# A search over the biaxial strain in the (0001) plane for a chosen density of Al3As2P (P3m1)

We determine, through calculations with PBEsol in VASP 6.6.1, the biaxial strain in the (0001) plane at which the density of Al3As2P (P3m1) equals 3.17 g/cm³ within 0.01 g/cm³. Because the runs could be performed only at -2.4, -1.2, 0, +1.2 and +2.4 %, the search for the wanted value is restricted to these settings.

A first calculation at 0 % gives 3.28 g/cm³.
The value so far was too high. Because stretching a crystal usually lowers its density, the next run used +1.2 %, which gave 3.23 g/cm³.
Drawing a straight line through the last two results places the target near +2.6 %. The run at +2.4 %, the nearest possible setting, gives 3.17 g/cm³.
The result falls within the tolerance, which ends the search after three runs.